A screen of crystals of space group R3m for a given minimum direct gap

We search among 9 crystals of space group R3m for one with a minimum direct gap of 1.2 eV. A difference of 0.1 eV is allowed. Each candidate is calculated in turn with PBEsol in VASP.

The table shows the mean nearest-neighbour distance for each candidate. These values come from earlier calculations.

\begin{tabular}{lr}
\hline
candidate & mean nearest-neighbour distance (Å) \\
\hline
InGaZnO4 & 1.98 \\
Mg3BeSeS3 & 2.33 \\
Ga2O3 & 1.95 \\
K2SI3Br3 & 2.82 \\
LiHO & 1.30 \\
Zn4CdSe5 & 2.46 \\
TiCdAsP & 2.39 \\
Be3CdSe3S & 2.24 \\
MgCd4SeS4 & 2.51 \\
\hline
\end{tabular}

For crystals of space group R3m, earlier results link mean nearest-neighbour distance and minimum direct gap. Where the mean nearest-neighbour distance is larger, the minimum direct gap is mostly smaller. This helps us pick candidates.

1. Our first choice is MgCd4SeS4. The calculated minimum direct gap is 0.8 eV.
2. This is too low. So we pick a crystal with a smaller mean nearest-neighbour distance: TiCdAsP, with 2.39 Å. It gives 1.1 eV.

So this is the crystal we were looking for.